## How the share of In replaced by Al controls the lattice parameter c of GaIn3AsP3 (Cm)

In this exercise we ask at which share of In replaced by Al the lattice parameter c of GaIn3AsP3 (Cm) reaches 7.628 Å, within 0.020 Å. We answer the question with PET-OMat-S calculations in UPET. You are limited to the settings 0, 33.3, 50, 83.3 and 100 %, and no runs can be made at values in between.

As a starting point we take 50 %, and the result is 7.763 Å.

The value lies above the target. Since one run does not show the direction, we try 33.3 % next, which gives 7.838 Å.

A straight line through the last two runs reaches the target at about 80 %. The nearest available setting is 83.3 %, and it gives 7.617 Å.

Since the value now falls within the tolerance, no further runs are needed, and the search finishes after three runs.